In this example we want to find the biaxial strain in the (001) plane at which the in-plane stress of TiO2 (P4_2/mnm) comes to −2.0 GPa, within 0.4 GPa. We answer this with calculations using LDA in SIESTA. Only -1, -0.5, +0.5 and +1 % are available as settings for the runs, and any answer must be chosen from among them.

To get started, we calculate at −1 % and obtain −4.0 GPa. Because the current value is too low, we need to push it the other way. Here a basic physical fact helps: more stretching needs more tensile stress. Following it, we choose −0.5 % and obtain −2.0 GPa. The result lies within the tolerance, which means the search is finished. Reaching −2.0 GPa took two runs.